The target is a band gap of 1.385 eV for B6AsN5 (Cm), with a tolerance of 0.009 eV. The setting varied is the pressure. Each run uses HSE06@PBE in GPAW 26.7.0. The geometries used here come from an earlier relaxation with r2SCAN. Runs were possible only at the settings 0, 4, 8 and 12 GPa.

A first calculation at 0 GPa returns 1.429 eV. Since the first setting lies at one end of the range, a result that is too high leaves only one side open. The search moves to 8 GPa. This run gives 1.318 eV. Fitting a straight line to the last two runs points to about 3.2 GPa. We take 4 GPa as the nearest option. The result is 1.383 eV. This value meets the target of 1.385 eV within the tolerance. The search is complete.